The question was which of 10 crystals of space group R-3m that contain boron had a Debye temperature of 716 K, within 6 K. We calculated the Debye temperature one candidate at a time, with PBE in GPAW. From earlier calculations we already had the volume per atom of each candidate, listed below.

| candidate | volume per atom (Å³) |
|---|---|
| ZrTaB2 | 13.300 |
| Ti2MoB6 | 8.592 |
| TiMo2B6 | 8.720 |
| TaNb2B6 | 9.232 |
| Zr2TaB6 | 9.857 |
| LuY2B6 | 11.776 |
| NbMo2B6 | 8.969 |
| Ta2NbB6 | 9.227 |
| Y2MgB6 | 11.351 |
| Nb2MoB6 | 9.108 |

For crystals of space group R-3m that contain boron, earlier results suggested that when the volume per atom was larger, the Debye temperature was mostly lower. That steered the choice.

1. We started with ZrTaB2, which gave 509 K.
2. That was too low, so the next crystal had a smaller volume per atom. It was Y2MgB6, with 11.351 Å³, and it gave 799 K.
3. Going by a straight line through the two latest results, we wanted a volume per atom near 11.909 Å³. That pointed to LuY2B6, with 11.776 Å³, which gave 709 K.

The search came up empty. What we had computed, together with the rule behind the search, put the wanted volume per atom between 11.351 Å³ and 11.776 Å³. When we went through the candidates not yet tried, none of them had a volume per atom in that interval. Our closest result was 709 K, for LuY2B6.